I searched for the strain along [010] under uniaxial stress that gives Fe6Co5Ni (Pmmm) a uniaxial stress of −2.478 GPa, accepting a deviation of 0.200 GPa. All runs used MACE-MPA-0 with MACE 0.3.16. The available settings are limited to -1.6, -0.8, +0.8 and +1.6 %, so the answer has to be taken from among these.

At −0.8 %, the calculation gives −1.234 GPa. At this point the result is too high. It is known that more stretching needs more tensile stress, so the search moves to −1.6 %. This gives −2.538 GPa. The result is within the tolerance, which ends the search after two runs. By interpolating the calculated results, the setting for exactly −2.478 GPa comes out at approximately −1.563 %.